Search over pressure for a chosen lattice parameter a of NbVS4 (Cmmm)

The question here is which pressure brings the lattice parameter a of NbVS4 (Cmmm) to 8.036 Å, within 0.007 Å. I ran LDA in SIESTA to find it. The available runs cover 0, 2, 4 and 8 GPa and nothing in between.

The run at 0 GPa comes out at 8.170 Å. At this point the value was too high, and it is known that pressure usually shortens the lattice parameters. Following that, I tried 4 GPa, which gave 8.097 Å. From a straight line through the last two runs I expect the target near 7.3 GPa, so I go to 8 GPa, the closest available. The result is 8.033 Å. This lies close enough to the target of 8.036 Å, and I stopped after three runs.